To find the biaxial strain in the (001) plane that gives SiGe2 (I4_1/amd) a density of 4.157 g/cm³ within 0.007 g/cm³, I ran a series of optB86b-vdW calculations with VASP. Only a fixed set of settings could be run, namely 0, +1, +2 and +3 %.

The starting point was 0 %, where the value came out as 4.255 g/cm³. The last result was too high, and because stretching a crystal usually lowers its density, the following run used +2 %. It returned 4.154 g/cm³. This meets the target: at +2 %, the value is 4.154 g/cm³. The search took two runs. Interpolating between the runs, exactly 4.157 g/cm³ would be reached at about +1.94 %.